At which share of Mo replaced by W does the ionisation energy of MoTe2 (single layer) reach 5.113 eV, within 0.010 eV? This is determined by calculations with LDA in VASP 6.6.1. No settings other than 0, 33.3, 66.7 and 100 % were considered in the calculations.

First, a run at 0 % is performed, giving 5.147 eV. A value that was too high was obtained in the first run, which used one of the two extreme settings. The remaining candidates all lay on one side, and 66.7 % was taken next. The result was 5.033 eV.

A straight line through the last two runs reaches the target at about 20 %. The nearest available setting is 33.3 %, which gives 5.090 eV. No setting met the tolerance. The target 5.113 eV lies between the results for the neighbouring settings 0 % and 33.3 %, but neither result falls within the tolerance. The closest result, 5.090 eV, was obtained with 33.3 %. A linear interpolation between the two results reaches the target at about 20 %.